Among 10 crystals that contain indium, we look for one with a volume per atom of 29.45 Å³, within 0.60 Å³. The volume per atom is calculated with PBE+D3(BJ) using VASP, for one candidate after another.

The mean atomic mass is already known for every candidate and is listed in the table below.

\begin{tabular}{lrr}
\hline
candidate & structure & mean atomic mass (u) \\
\hline
InAuBr2 & P3m1 & 117.9 \\
InSe & P-6m2 & 96.9 \\
In3Sb3Te5SeS3 & Cm & 101.5 \\
GaIn2Se4 & P3m1 & 87.9 \\
NaInCl4 & C2/m & 46.6 \\
GaIn3O6 & R3 & 51.0 \\
InBSbN & P-6m2 & 65.3 \\
Ga3In5Se5S3 & Pm & 79.6 \\
In2CdSnO6 & P-6m2 & 55.7 \\
AlGaIn2TeSe3 & Cm & 86.4 \\
\hline
\end{tabular}

For crystals that contain indium, a higher mean atomic mass has mostly gone together with a larger volume per atom in earlier results. We use this to decide which candidate to try.

For the first candidate, GaIn3O6, the volume per atom is 12.18 Å³. Below the target: a higher mean atomic mass is needed, and InAuBr2, at 117.9 u, gives 28.98 Å³. Since the result lies within the tolerance of the target, this is the crystal we were searching for.